The task is to find, among 11 crystals of space group P-3m1 that contain gallium, a crystal whose density of states near the Fermi level is 0.492 states/eV per atom within 0.020 states/eV per atom. We use PBEsol in VASP and calculate one candidate after the other. The table below lists the volume per atom for each candidate, taken from earlier calculations.

```
candidate   volume per atom (Å³)
GaIn2Sb3                   26.02
SrGa2H2                    15.04
GaIn2Se3                   23.16
Ga3Ni2                     13.50
Al2GaInSe6                 23.48
SrAl2Ga2                   23.50
Ga2Ni                      13.84
Ga2PbH2                    15.01
Al2Ga                      16.62
BaGa2H2                    16.63
CaGa2H2                    13.74
```

We pick candidates with one trend in mind. In earlier results for crystals of space group P-3m1 that contain gallium, a larger volume per atom mostly came with a higher density of states near the Fermi level. Starting with CaGa2H2, we get a density of states near the Fermi level of 0.053 states/eV per atom. Since we are below the target, we move to a larger volume per atom and try SrAl2Ga2, with a volume per atom of 23.50 Å³. This gives 0.495 states/eV per atom. The result is within the tolerance, and this crystal is the one the search was after.